## Search over pressure for a target lattice parameter a in Ti3AlN (Pm-3m)

Using LDA in CP2K, we searched for the pressure that brings the lattice parameter a of Ti3AlN (Pm-3m) to 4.01 Å, with a tolerance of 0.01 Å. Our runs are restricted to 0, 1.5, 3 and 6 GPa, which means any answer must come from among these points.

The first run, at 3 GPa, gave 4.03 Å.

The value obtained so far was too high, and since pressure usually shortens the lattice parameters, the search moved to 6 GPa, which gave 4.01 Å.

That is close enough to the target of 4.01 Å, and no further runs were needed.